The task is to find a biaxial strain in its plane for NbSe2 (single layer). At that biaxial strain in its plane, the mean nearest-neighbour distance should be 2.6039 Å, within 0.0020 Å. Calculations with PBE in GPAW 26.7.0 answer this. The settings at which a calculation may be performed are restricted to -2.4, -1.2, 0, +1.2 and +2.4 %.

The first run is at 0 %. It gives 2.6124 Å.
So far the result was too high. It is known that stretching a crystal usually moves its atoms apart. That pointed to -2.4 % as the next setting. The run gave 2.5945 Å.
A linear estimate from the last two runs points to about -1.1 %. The run at -1.2 % is the nearest possible. Its value is 2.6031 Å.
The target is 2.6039 Å, and this is within the tolerance. We stop here.